## A screen of crystals of space group Pmm2 that contain carbon by longitudinal speed of sound

We looked among 11 crystals of space group Pmm2 that contain carbon for one whose longitudinal speed of sound came to 5.28 km/s, within 0.10 km/s, calculating one candidate after another with PBEsol in the unnamed code.

The mean nearest-neighbour distance of the candidates had been calculated before, and the values appear in the table below.

| candidate | mean nearest-neighbour distance (Å) |
|---|---|
| NbWSiC | 2.299 |
| Mo2SiC | 2.269 |
| TaWSiC | 2.298 |
| VWSiC | 2.216 |
| TiWC2 | 2.164 |
| Si7C | 2.131 |
| TiWSiC | 2.276 |
| TiNbCN | 2.194 |
| Ta2SiC | 2.342 |
| TaMoC2 | 2.201 |
| TaNbCN | 2.229 |

Among crystals of space group Pmm2 that contain carbon, a larger mean nearest-neighbour distance had mostly gone together with a lower longitudinal speed of sound in earlier results. The search made use of this.

The search began with NbWSiC, which gave 6.07 km/s.

The value was too high, pointing to a larger mean nearest-neighbour distance. The next candidate, Ta2SiC with 2.342 Å, gave 5.28 km/s.

This was the crystal in question, since its value lay within the tolerance of the target.